### Strain along [100] under uniaxial stress as a control on the density of Al2CoRu (I4/mmm)

The task is to find the strain along [100] under uniaxial stress at which the density of Al2CoRu (I4/mmm) reaches 7.052 g/cm³, within 0.005 g/cm³, using MACE-MPA-0 calculations in MACE 0.3.16. The available settings were limited to -1, 0, +1 and +2 %.

At 0 %, the first run yields 7.019 g/cm³. It is known that stretching a crystal usually lowers its density. With the current value too low, this points to -1 %, and the result there is 7.053 g/cm³. This is within the tolerance, and the search ends after two runs.